The question is which of 10 crystals that contain magnesium has a volume per atom of 30.890 Å³, within 0.800 Å³. The volume per atom is calculated with r2SCAN+D4 in VASP, one candidate at a time.

For each candidate the mean atomic mass is already available:

| candidate | mean atomic mass (u) |
|---|---|
| Mg3H4O5 (P-3m1) | 13.1 |
| Mg3CdTe3S (Pmm2) | 75.0 |
| Sr2MgTeO6 (P4/mmm) | 42.3 |
| MgZn3S4 (P3m1) | 43.6 |
| Mg2SbSe2 (P6_3/mmc) | 65.7 |
| MgSiN2 (I-42d) | 20.1 |
| KMgSb (P4/nmm) | 61.7 |
| MgCl2 (CdI2 type) | 31.7 |
| MgSiAs2 (Pna2_1) | 50.6 |
| MgZnSi (half-Heusler) | 39.3 |

Earlier results for crystals that contain magnesium show that those with a higher mean atomic mass mostly have a larger volume per atom. That is a useful guide when choosing the next candidate.

The calculation for MgSiN2, the first candidate, gives 10.459 Å³. The result is below the target, so I moved to a crystal with a higher mean atomic mass, namely Mg3CdTe3S (75.0 u). That gives 30.506 Å³. So this crystal is the one, found after two runs.